The search looks for the share of Hf replaced by Zr that brings the density of Hf3Se5S (Cm) to 6.014 g/cm³ within 0.100 g/cm³, using PBE+D3(BJ) calculations in the unnamed code. Each run must use one of the following settings: 0, 33.3, 66.7 and 100 %.

A first run at 0 % yields 7.429 g/cm³. The value from the first run, made at an end of the range, is too high. The settings left all lie on one side. The next run uses 33.3 % and yields 6.751 g/cm³. The last two runs give a linear estimate of about 69 %, so the next run is at 66.7 %, the nearest available setting. It gives 6.072 g/cm³. With this result inside the tolerance, the search for 6.014 g/cm³ is complete.